### Tuning the density of InAlN2 (Pmc2_1) by biaxial strain in the (001) plane

To find the biaxial strain in the (001) plane at which the density of InAlN2 (Pmc2_1) comes to 5.263 g/cm³ within 0.009 g/cm³, we ran PET-OMat-S calculations in UPET. Runs were only possible at 0, +0.8, +1.6 and +2.4 %.

We started at 0 %, which gave 5.384 g/cm³.

Because stretching a crystal usually lowers its density and the last result was too high, the next setting followed directly: +1.6 %. Its run gave 5.264 g/cm³.

This was close enough to 5.263 g/cm³, which ended the search after two runs.